Among 10 crystals of space group P4mm, we look for a density of 11.12 g/cm³ within 0.20 g/cm³, running EAM calculations in LAMMPS 22 Jul 2025 for one candidate at a time. The table below lists the mean atomic mass of each candidate, which is already known.

```
candidate,mean atomic mass (u)
TiCo2Pd,68
Fe2Co3Pt3,109
Fe2Co3Ni3,58
Fe2Pd3Pt3,127
Fe2Ag3Pd3,94
Fe6Co6NiPt,67
Ta5Co11,97
FeCoNi2,58
Fe2Co3Pd3,76
Co3Ni3Cu2,60
```

The search relies on earlier results for crystals of space group P4mm, in which a higher mean atomic mass mostly comes with a higher density.

For Fe2Co3Ni3, the first candidate, we get 8.63 g/cm³. The last value lies below the target, so the next candidate needs a higher mean atomic mass. We choose Fe2Co3Pd3 (76 u), which gives 9.90 g/cm³. A linear estimate from the last two results suggests a mean atomic mass of roughly 93 u. The closest remaining candidate is Fe2Ag3Pd3, with 94 u, whose calculation yielded 10.48 g/cm³. By linear estimate from the last two results, the target lies near a mean atomic mass of 114 u. The closest remaining candidate, Fe2Co3Pt3 at 109 u, gives 14.65 g/cm³. The linear estimate through the last two points is a mean atomic mass of 96 u. The nearest candidate still open is Ta5Co11, with 97 u. The result is 12.72 g/cm³. The search ends without a match. The results so far and the rule that guides the search place the wanted crystal at a mean atomic mass between 94 u and 97 u, but none of the untried candidates falls in that range. The closest result is that of Fe2Ag3Pd3, at 10.48 g/cm³.